Calculations with PBEsol in Quantum ESPRESSO are used to find the biaxial strain in the (001) plane at which the Poisson's ratio of GaAlN2 (P-4m2) comes to 0.2463, within 0.0006. Runs are possible at 0, +0.8, +1.6 and +2.4 %, and not at any setting in between.

The search starts at 0 %, with a result of 0.2591. The search began at the edge of the available settings, where the result came out too high. This leaves one direction open, and the run with +1.6 % gives 0.2501. Following a straight line through the last two runs, the target lies near +2.28 %. The next run uses +2.4 %, the nearest setting, and gives 0.2466. This is within the tolerance of the target, so the search ends after three runs.